The target is a density of 7.519 g/cm³ for TaAsO4 (Cmmm), with an accepted deviation of 0.009 g/cm³. The required pressure is found from a series of LDA calculations in SIESTA 5.4.2. The available settings are limited to 0, 1.5, 3 and 4.5 GPa, and no runs are possible at other values.

The first run is made at 0 GPa and gives 7.457 g/cm³. So far the result is too low. It is known that pressure raises the density. The search is therefore moved to 1.5 GPa, and 7.521 g/cm³ is obtained. This is within the tolerance around the target of 7.519 g/cm³, and the search is ended after two runs. An exact value of 7.519 g/cm³ is expected at roughly 1.45 GPa, as estimated by interpolation between runs.